### Tuning the mean nearest-neighbour distance of Si3GeO8 (C2/m) by biaxial strain in the (001) plane

At which biaxial strain in the (001) plane does Si3GeO8 (C2/m) have a mean nearest-neighbour distance of 1.774 Å, within 0.001 Å? This is determined with PBEsol calculations in Quantum ESPRESSO. Runs are possible only at -0.5, 0, +0.5 and +1 %.

Run 1 is at 0 %: 1.778 Å. The current value is too high, and stretching a crystal usually moves its atoms apart. The search therefore moves to -0.5 %. The result there is 1.773 Å.

With this result inside the tolerance, the search ends. It took two runs. The interpolated setting for exactly 1.774 Å is about -0.400 %.